# A crystal with a given formation energy among crystals that contain molybdenum

Goal: a formation energy of 0.58 eV/atom, within 0.08 eV/atom, among 10 crystals that contain molybdenum. Candidates are calculated singly with r2SCAN+rVV10 in the unnamed plane-wave code. Table: mean nearest-neighbour distance for each candidate, taken from earlier calculations.

```
candidate    structure  mean nearest-neighbour distance (Å)
Pt2Mo2Te7Se         Pm                                 2.66
WMoTe4              Cm                                 2.72
NbMoS4              Cm                                 2.42
Nb2WMoSe6S2       Pmm2                                 2.50
CrW2MoO12           Cm                                 1.73
AgMo              R-3m                                 2.74
TiTaMo2O8         Pmm2                                 2.02
Ti2MoSe6          C2/m                                 2.53
ReMo3O12            Pm                                 1.78
VNi4Mo            Pmmm                                 2.49
```

Earlier results hold a useful trend for crystals that contain molybdenum. Their formation energies mostly rise with their mean nearest-neighbour distances, so a larger mean nearest-neighbour distance points to a higher formation energy, and this guides the choice. The calculation for Ti2MoSe6, the first candidate, gives −1.01 eV/atom. Too low, so we move to a larger mean nearest-neighbour distance. For WMoTe4, with 2.72 Å, the result is −0.19 eV/atom. Below the target: the next choice is AgMo, with a larger mean nearest-neighbour distance of 2.74 Å, giving 0.56 eV/atom. This crystal is the one sought, and the search ends.